We set out to find which pressure gives HfSi3Ge2C2 (P3m1) a mean nearest-neighbour distance of 2.105 Å, within 0.003 Å, by calculating with PET-OMat-S in UPET 0.3.1. Only certain settings are open to the calculations here, namely 0, 3, 6 and 12 GPa.

At 0 GPa, the starting point, the result is 2.133 Å. Because pressure usually brings the atoms closer together, a value that is too high points towards 3 GPa. Running that setting yields 2.119 Å.

A straight line through the last two runs reaches the target at about 6.0 GPa. The nearest available setting is 6 GPa, which gives 2.105 Å. Close enough to the target of 2.105 Å, that result ends the search.

The table below lists every calculation described above, in the order in which it was carried out.

| pressure (GPa) | mean nearest-neighbour distance (Å) |
|---|---|
| 0 | 2.133 |
| 3 | 2.119 |
| 6 | 2.105 |